This section searches for the strain along [001] under uniaxial stress that gives AlGa3As2P2 (Pmm2) a mean nearest-neighbour distance of 2.4171 Å, within 0.0006 Å, using PBE in VASP. Calculations are available only at the following settings: -1, 0, +1 and +2 %.

At 0 %, the first calculation gives 2.4188 Å. The current value is too high. Since stretching a crystal usually moves its atoms apart, the next setting has to lie on the side that corrects this, which is -1 %. It gives 2.4158 Å. Since -1 % and 0 % are neighbours and their results enclose 2.4171 Å without either being within the tolerance, no available setting satisfies the criterion. The closest result, 2.4158 Å, comes from -1 %. A straight line drawn between the two results meets the target at about -0.6 %.